Among 13 crystals that contain boron, one is sought whose mean nearest-neighbour distance equals 2.08 Å within 0.03 Å. The candidates are calculated one after the other with LDA in CP2K. For each candidate, the already known mean atomic mass is listed below.

```
candidate	structure	mean atomic mass (u)
Ga3BAs3N	Cm	57.3
AlGaB2N4	Amm2	21.8
GaBO3	R-3c	25.7
GaB5P2N4	Amm2	20.1
ScBAs2	P3m1	51.4
AlBSbAs	Pm	58.6
ScCo3B2	P6/mmm	40.6
V3B4	Immm	28.0
B2SbAs	P-4m2	54.6
B4SbN3	P-6m2	25.9
Sc6TlSnB2	Fm-3m	61.4
AlGaBSb3	Cm	78.8
AlInBN3	P3m1	32.4
```

Earlier results for crystals that contain boron show that those with a higher mean atomic mass mostly have a larger mean nearest-neighbour distance. This guides the choice of candidates. For Ga3BAs3N, the first candidate, the calculation gives 2.02 Å. Since the value is too low, a candidate with a higher mean atomic mass is chosen, namely Sc6TlSnB2 (61.4 u). The calculation gives 2.47 Å. The last two results suggest, by a linear estimate, a mean atomic mass of about 57.8 u. AlBSbAs is closest among those left, at 58.6 u. It yields 2.24 Å. Since the required mean atomic mass should lie between 57.3 u and 58.6 u, as the results and the guiding rule indicate, and since no untried candidate has a mean atomic mass in that interval, the search closes without a result. The closest value found was Ga3BAs3N's, 2.02 Å.